Searching crystals of space group Pca2_1 for a target mean nearest-neighbour distance

Below, 13 crystals of space group Pca2_1 are examined one at a time until one has a mean nearest-neighbour distance within 0.0400 Å of 2.6601 Å. Each mean nearest-neighbour distance is calculated with PET-OMAD-S in UPET.

The table below gives the mean atomic mass of every candidate, which is known beforehand.

\begin{tabular}{lr}
\hline
candidate & mean atomic mass (u) \\
\hline
PdSeS & 72.48 \\
ZrO2 & 41.07 \\
PdTeSe & 104.33 \\
HfO2 & 70.16 \\
BeSiN2 & 16.28 \\
AlBN2 & 16.45 \\
ZrSe2 & 83.06 \\
GaAlN2 & 31.18 \\
LiSiNO & 16.26 \\
HfSe2 & 112.14 \\
PdPtSe4 & 102.90 \\
ZrS2 & 51.78 \\
ZnSnN2 & 53.03 \\
\hline
\end{tabular}

Earlier results for crystals of space group Pca2_1 show that those with a higher mean atomic mass mostly have a larger mean nearest-neighbour distance. This guides the choice of the next candidate. First we calculate HfO2, which gives 2.0543 Å. The value lies below the target. The next candidate, HfSe2, has a higher mean atomic mass of 112.14 u and yields 2.6237 Å. So this is the crystal that was looked for, and no further candidates need to be checked.